## Search of crystals that contain aluminium for a wanted shear modulus

The question is which of 15 crystals that contain aluminium has a shear modulus of 63.0 GPa, within 3.0 GPa. The shear modulus is calculated with MACE-MPA-0 in MACE 0.3.16, one candidate at a time.

The table below lists the formation energy of each candidate, as known from earlier calculations.

```
candidate            structure  formation energy (eV/atom)
AlGa2As2N                 Imm2                     -0.3859
TiAl2Mo3C2                P3m1                     -0.3572
AlSb3P4                   Pmm2                      0.0105
Zn3Al2SnO8                  Cm                     -2.1587
YAl2GaO6                   R32                     -2.8878
Sc3AlGa2N6                C2/m                     -1.0960
AlN                zinc blende                     -1.4524
Al3Ga2Sb4As               Imm2                     -0.2026
Al2Ga3InP6                P3m1                     -0.4433
ScAl3Ga2B2N8                Cm                     -0.9803
Zr2Al12WMo                Pmmm                     -0.3494
Al2In2SbAs2P                Pm                     -0.2898
AlRuO3        cubic perovskite                     -1.1628
Al2B2SbP3                 Fmm2                     -0.1178
AlGa3S6                     R3                     -0.6072
```

Going by earlier results for crystals that contain aluminium, those with a higher formation energy mostly have a lower shear modulus. This guides which one to try. The first candidate is AlGa3S6, and its shear modulus comes out as 23.3 GPa. The value falls short, so the choice falls on AlN, which has a lower formation energy of -1.4524 eV/atom. It gives 116.0 GPa. Drawing a straight line through the last two points, the target sits near a formation energy of -0.9692 eV/atom. The closest remaining candidate is ScAl3Ga2B2N8 at -0.9803 eV/atom, which gives 104.3 GPa. After three runs, I have to report no hit. The guiding rule, together with what the runs gave, puts the formation energy of the wanted crystal between -0.9803 eV/atom and -0.6072 eV/atom, with 63.0 GPa as the aim. No candidate left untried falls there. Nearest was AlGa3S6, with 23.3 GPa.